## Screening of crystals that contain aluminium for a target refractive index

Among 16 crystals that contain aluminium, the aim was to find one with a refractive index of 1.942, within 0.050. Each candidate was calculated separately with PBEsol in VASP. The table below lists the band gap of each candidate, taken from earlier calculations.

```json
[
  {"candidate": "MgZnAl4O8", "structure": "F-43m", "band gap (eV)": 4.42},
  {"candidate": "Al4C3", "structure": "R-3m", "band gap (eV)": 1.24},
  {"candidate": "InAlN2", "structure": "Cmmm", "band gap (eV)": 1.61},
  {"candidate": "Cs2NaAlH6", "structure": "Fm-3m", "band gap (eV)": 2.10},
  {"candidate": "Al2GaAs2P", "structure": "Imm2", "band gap (eV)": 1.33},
  {"candidate": "YAl2GaN4", "structure": "Cm", "band gap (eV)": 2.11},
  {"candidate": "YAl2InN4", "structure": "P-42m", "band gap (eV)": 1.31},
  {"candidate": "AlH3", "structure": "Fd-3m", "band gap (eV)": 2.96},
  {"candidate": "Al2GaN3", "structure": "P-3m1", "band gap (eV)": 2.82},
  {"candidate": "AlGaInN3", "structure": "C2/m", "band gap (eV)": 1.38},
  {"candidate": "LiMg2AlSe4", "structure": "I-42m", "band gap (eV)": 2.74},
  {"candidate": "CaAlAsO", "structure": "P6_3mc", "band gap (eV)": 2.02},
  {"candidate": "KAlAgF5", "structure": "Pmmm", "band gap (eV)": 3.07},
  {"candidate": "MgZrAlIr", "structure": "F-43m", "band gap (eV)": 0.99},
  {"candidate": "AlAuS2", "structure": "R-3m", "band gap (eV)": 1.44},
  {"candidate": "KAlTe2", "structure": "I4/mcm", "band gap (eV)": 1.61}
]
```

Since earlier results for crystals that contain aluminium mostly paired a larger band gap with a lower refractive index, this was used to decide which candidate to try. The first candidate was YAl2GaN4, with a calculated refractive index of 2.425. To bring the value down, a candidate with a larger band gap was needed. The choice was LiMg2AlSe4, at 2.74 eV, and its result was 2.208. This was too high, so a crystal with a larger band gap was chosen next: KAlAgF5, whose band gap was 3.07 eV. It gave 1.482. A linear estimate based on the last two results gave a band gap of about 2.86 eV. The closest remaining candidate, Al2GaN3 at 2.82 eV, gave 2.430. The last two results, joined by a straight line, pointed to a band gap of about 2.95 eV. The next candidate was therefore AlH3, with 2.96 eV, and it gave 1.899. This was the crystal that was being looked for, so the search ended.